Using GPAW 26.7.0 with LDA, we vary the strain along [11-20] under uniaxial stress for HfS2 (CdI2 type) until its density comes to 6.487 g/cm³, within 0.009 g/cm³. Runs are possible only at -1, 0, +1 and +2 %, so the answer is limited to these settings.

A first run at 0 % yields 6.510 g/cm³.

Setting +1 % is tried next and gives 6.467 g/cm³. The choice follows from the last result being too high, since stretching a crystal usually lowers its density.

Neither 0 % nor +1 % meets the tolerance, although the target of 6.487 g/cm³ lies between their results and the two settings are neighbours. The closest result is 6.467 g/cm³, from +1 %. Drawing a straight line between both results gives about +0.5 % for the target.